Target: a mean nearest-neighbour distance of 1.550 Å ± 0.001 Å for BN (zinc blende), by adjusting the pressure. Calculations: PBE, CP2K 2026.2. Runs are restricted to 0, 4, 8 and 16 GPa, and no other settings can be requested.

A first run at 0 GPa yields 1.571 Å. Pressure usually brings the atoms closer together. With the value so far too high, the search continues at 4 GPa, which yields 1.565 Å. A straight line through the last two runs reaches the target at about 14.0 GPa. The nearest available setting is 16 GPa, which gives 1.550 Å. That is close enough to the target of 1.550 Å, and no further runs are needed.